To find a band gap of 0.345 eV within 0.080 eV among 11 crystals that contain selenium, the candidates are calculated one by one with r2SCAN+SOC in the unnamed plane-wave code. The mean atomic mass of each candidate is already known and is listed below.

| candidate | structure | mean atomic mass (u) |
|---|---|---|
| ScAgSe2 | I-42d | 77.7 |
| Cd2TeSe | R3m | 107.8 |
| ZnHgSe2 | Cm | 106.0 |
| Li2ZnSiSe2S2 | C2 | 41.2 |
| ZnPbSeS | R3m | 95.9 |
| Zn4SeS3 | P3m1 | 54.6 |
| GaCu2BSe4 | I-4 | 65.4 |
| PdSe2 | Pnnm | 88.1 |
| In2CuBiSe2 | I-4m2 | 110.0 |
| Mg2TeSe | R3m | 63.8 |
| In2CuSbSe2 | I-4m2 | 95.5 |

Among crystals that contain selenium, a higher mean atomic mass mostly goes with a smaller value of band gap, according to earlier results. The search makes use of this.

For ZnPbSeS, the first candidate, the calculation gives 0.988 eV. Too high a value calls for a higher mean atomic mass, so In2CuBiSe2 (110.0 u) follows. It gives 0.000 eV. The last two results, joined by a straight line, point to a mean atomic mass of about 105.1 u. ZnHgSe2, with 106.0 u, is the closest remaining candidate and gives 0.345 eV. The crystal therefore meets the requirement, and no further candidate is examined.